Which of these 10 crystals that contain calcium reaches a transverse speed of sound of 2.4 km/s (within 0.1 km/s)? We check one candidate after another with PBE calculations in the unnamed plane-wave code.

Here is the mean nearest-neighbour distance of each candidate, taken from earlier calculations.

| candidate | structure | mean nearest-neighbour distance (Å) |
|---|---|---|
| CaMgHf2P4 | P4/mmm | 2.674 |
| CaMnS2 | I4_1/amd | 2.672 |
| CaAg | CsCl type | 3.220 |
| CaNi5 | P6/mmm | 2.500 |
| CaMg2AsN | C2/m | 2.255 |
| SrCaNb2O6 | P4/mmm | 2.182 |
| Ca2Al7GaO14 | P1 | 1.816 |
| CaSn2PbO6 | P4/mmm | 2.206 |
| BaCa3Cl4F4 | I4mm | 2.612 |
| Ca2Mg4AsN3 | Cm | 2.269 |

Earlier results for crystals that contain calcium show that those with a larger mean nearest-neighbour distance mostly have a lower transverse speed of sound. We use that to pick the next candidate.

The first candidate is Ca2Mg4AsN3, and its transverse speed of sound comes out as 3.8 km/s.

Too high, so the next candidate should have a larger mean nearest-neighbour distance. We take CaAg (3.220 Å) and get 1.9 km/s.

The result is below the target, so we move to a smaller mean nearest-neighbour distance and try CaMgHf2P4, at 2.674 Å. It gives 3.2 km/s.

The search ends here. From the numbers so far and the rule guiding the search, the crystal we want needs a mean nearest-neighbour distance somewhere between 2.674 Å and 3.220 Å. None of the candidates still untested falls in that range, so we are stopping. The best we saw was CaAg, with 1.9 km/s.